### Adjusting pressure to reach a target lattice parameter c in Nb4Se3S (P-6m2)

For Nb4Se3S (P-6m2), the pressure is varied until the lattice parameter c comes to 3.40 Å within 0.01 Å, with each run calculated by PBEsol in the unnamed code. Runs are possible only at the following settings: 0, 5, 10 and 15 GPa.

A first run at 0 GPa comes out at 3.42 Å.

So far the result is too high. It is known that pressure usually shortens the lattice parameters. Following this, the search moves to 5 GPa and obtains 3.40 Å.

The search is complete after two runs, since the value meets the tolerance.